The task is to find, among 12 crystals of space group I-4m2, one whose maximum zone-centre phonon frequency without LO shift is 341.4 cm⁻¹ within 30.0 cm⁻¹. The maximum zone-centre phonon frequency without LO shift comes from SevenNet-0 calculations in SevenNet, run for one candidate at a time. The mean atomic mass is already known for every candidate and is listed below.

```
candidate   mean atomic mass (u)
Mg2Cu3O5                    31.9
Sc3Si2N3O4                  24.8
Li2ScInO4                   29.7
GaIn4As2P3                  77.2
ZrNbSi2O8                   30.7
CsKBrNO8                    32.8
La3Si2N3O4                  48.2
ZrSi4Ge5                    56.7
LiBeAgS2                    37.6
Si5Ge                       35.5
GaIn2As2P                   80.0
ZrGeO4                      38.0
```

Among crystals of space group I-4m2, a higher mean atomic mass has mostly gone with a lower maximum zone-centre phonon frequency without LO shift in earlier results, so the next candidate is chosen accordingly. Starting with GaIn4As2P3, the calculated maximum zone-centre phonon frequency without LO shift is 304.8 cm⁻¹. That is too low, so the next pick has a lower mean atomic mass: ZrSi4Ge5, with 56.7 u. It gives 345.9 cm⁻¹. The calculation for ZrSi4Ge5 gives 345.9 cm⁻¹, which meets the target of 341.4 cm⁻¹ after two runs.